To identify a crystal with a density of 6.778 g/cm³ (tolerance 0.400 g/cm³) among 11 crystals of two elements, TM calculations were run in VASP 6.6.1 for one candidate at a time. The following table gives the mean atomic mass of each candidate, which was available beforehand.

```
candidate,mean atomic mass (u)
Zr5Se4 (I4/m),85.78
IrO2 (rutile),74.74
VN (WC type),32.47
GaBi (zinc blende),139.35
In2O3 (R3m),55.53
LiO (rock salt),11.47
CoCu (CsCl type),61.24
W2Si (P-31m),131.92
PtW3 (Pm-3n),186.65
TaN (WC type),97.48
TiAl (Pmma),37.42
```

Earlier results for crystals of two elements showed that those with a higher mean atomic mass mostly had a higher density. This guided the choice of candidates.

1. A first calculation for TiAl yielded a density of 3.918 g/cm³.
2. The result was too low, so a crystal with a higher mean atomic mass was chosen next: CoCu, with a mean atomic mass of 61.24 u. It gave 9.322 g/cm³.
3. A linear estimate from the two most recent results put the target near a mean atomic mass of 50.03 u. The closest remaining candidate was In2O3, with 55.53 u, which yielded 6.783 g/cm³.

This matched the target of 6.778 g/cm³ within the tolerance, so this crystal was the one being looked for.